The aim is to find which of 8 single layers has an ionisation energy of 8.42 eV, within 0.10 eV. The ionisation energy is calculated for one candidate at a time with PBE+D3(BJ) in CP2K.

The following table gives the band gap of every candidate. These values come from earlier calculations.

```
candidate  band gap (eV)
CdGeCl6              2.4
AlOF                 5.9
IO3                  1.7
GeAsSe               1.9
CaMgCl4              5.4
AsI3                 2.2
Bi4Sb2Te9            0.8
BiI3                 2.6
```

Earlier results for single layers show that those with a larger band gap mostly have a higher ionisation energy. This was used to guide the choice. AsI3 is calculated first. Its ionisation energy is 6.16 eV. Since the value is too low, the next candidate should have a larger band gap. CaMgCl4 (5.4 eV) is chosen and gives 8.49 eV. Since the result agrees with 8.42 eV, this crystal is the one that was looked for.